At what biaxial strain in the (001) plane does the strain normal to the plane of Al3Cu4 (C2/m) come to 2.43 %, give or take 0.20 %? This search answers the question with EAM calculations run in LAMMPS 22 Jul 2025. Runs are available at -2, -1, +1 and +2 % and at no other settings.

Starting at +2 %, we get a result of -2.43 %.

The value obtained so far is too low. Since a crystal that is stretched in a plane usually gets thinner across it, the next run uses -1 %, which gives 1.23 %.

Drawing a straight line through the last two points puts the target near -2.0 %. We run the closest available setting, -2 %, and obtain 2.51 %.

With this result inside the tolerance, we stop after three runs.